A target formation energy among crystals that contain aluminium

Among 11 crystals that contain aluminium, the aim is to find one with a formation energy of -1.96 eV/atom, within 0.07 eV/atom, calculating one candidate at a time with PBE in the unnamed plane-wave code. Earlier calculations give the mean nearest-neighbour distance of each candidate, as listed below.

| candidate | structure | mean nearest-neighbour distance (Å) |
|---|---|---|
| Mn4Al4Co3NiSi4 | P-43m | 2.4277 |
| AlGaInN3 | Cm | 1.9588 |
| Al2GaIn3As3P3 | P31m | 2.5012 |
| AlIn4Sb3As2 | R3m | 2.7080 |
| Al2Ga3BiAs4 | R3m | 2.5125 |
| Al2CoIr | P4/mmm | 2.5224 |
| Al3GaB2N6 | Cm | 1.7193 |
| AlGa2InO6 | Cm | 1.8722 |
| GaAlAs2 | P-4m2 | 2.4817 |
| AlBiO3 | I4/mcm | 2.0320 |
| BeAl2O4 | P2_1/m | 1.7168 |

The choice of the next candidate draws on earlier results for crystals that contain aluminium: there, a larger mean nearest-neighbour distance mostly accompanies a higher formation energy.

With Mn4Al4Co3NiSi4 as the first candidate, the result is -0.43 eV/atom.

To bring the value down, the next candidate is AlGa2InO6, whose mean nearest-neighbour distance is smaller at 1.8722 Å. The result is -2.01 eV/atom.

This crystal is therefore the one that was sought.